This search fixes the biaxial strain in the (0001) plane for which Ti2AlC (P6_3/mmc) reaches an in-plane stress of -5.350 GPa, give or take 0.500 GPa. Calculations: PBEsol, the unnamed code. The only settings we can calculate are -1.5, -0.75, +0.75 and +1.5 %.

Starting point +1.5 %. Result: 5.043 GPa. We know that more stretching needs more tensile stress. With the value too high, the next setting is +0.75 %, and it returns 2.591 GPa. We fit a straight line to the last two runs, which hits the target near -1.68 %. The run at -1.5 %, closest to that, gives -5.606 GPa. We stop at -1.5 %, where the value of -5.606 GPa meets the target. The search uses three runs.